For NbSbO4 (Cmmm), the pressure is varied until the lattice parameter c lies within 0.0020 Å of 3.1192 Å. The lattice parameter c at each setting is calculated with LDA in the unnamed code. Runs are available only at 0, 4, 8 and 12 GPa.

The first run, at 4 GPa, gives 3.1484 Å.

The result so far is too high. Since pressure usually shortens the lattice parameters, the next run uses 12 GPa, which gives 3.1189 Å. This meets the target of 3.1192 Å within the allowed deviation. No further runs are needed.